## Finding the biaxial strain in the (001) plane that gives TiO2 (I4_1/amd) a chosen birefringence

This record follows a search for the biaxial strain in the (001) plane that brings the birefringence of TiO2 (I4_1/amd) to -0.119, within 0.003. All runs used PBE in the unnamed code. Results can be looked up for the settings -3, -1.5, 0, +1.5 and +3 %, but not for any intermediate setting.

The search begins with a run at 0 %. The result is -0.105. This value is too high. With only one run we cannot tell in which direction to move, so we try −3 % next and get -0.134. A straight line through the last two runs reaches the target at about −1.4 %. The nearest setting available is −1.5 %, which gives -0.120. With this result the target of -0.119 is met, and the search ends.